## NaLi2F3 (P2/m): finding the biaxial strain in the (010) plane that gives a target band gap

We sought the biaxial strain in the (010) plane at which the band gap of NaLi2F3 (P2/m) reaches 7.744 eV, within 0.010 eV. The band gap was calculated with PBE in GPAW. Before these calculations, the structures were relaxed with PBEsol. Only -1, -0.5, 0, +0.5 and +1 % are available as settings for the runs.

At 0 %, the result is 7.665 eV. The value falls short of the target. A second run at +0.5 % gives 7.595 eV. A straight line through the last two runs reaches the target at about -0.56 %. The nearest available setting is -0.5 %, which gives 7.710 eV. From a straight line through the last two results, the target lies at about -0.80 %. At -1 %, the closest setting, the value is 7.742 eV. The search stops here, since the result matches 7.744 eV within the tolerance.

All runs described above are collected in the following table, in order.

```
strain (%)	band gap (eV)
0	7.665
0.5	7.595
-0.5	7.710
-1	7.742
```